**Finding the strain along [100] under uniaxial stress at which NaTiSi2O6 (C2/c) has the desired uniaxial stress**

To find the strain along [100] under uniaxial stress at which NaTiSi2O6 (C2/c) has a uniaxial stress of 1.8 GPa (within 0.2 GPa), I ran PBE calculations in VASP. Calculations can only be done at -1.5, -0.75, +0.75 and +1.5 %.

I started at −0.75 %, which gives −1.2 GPa. So far the value is too low. The next setting follows from the fact that more stretching needs more tensile stress, which points to +1.5 %. Its result is 2.2 GPa. With the target between the values at −0.75 % and +1.5 %, the next setting is +0.75 %. The result there is 1.1 GPa. No available setting hits 1.8 GPa within the tolerance. The target falls between +0.75 % and +1.5 %, and of these +1.5 % comes closest with 2.2 GPa. Linear interpolation between them puts the target at roughly +1.23 %.

Here are all the runs described above, in the order they were made:

```
strain (%)  uniaxial stress (GPa)
−0.75                        −1.2
1.5                           2.2
0.75                          1.1
```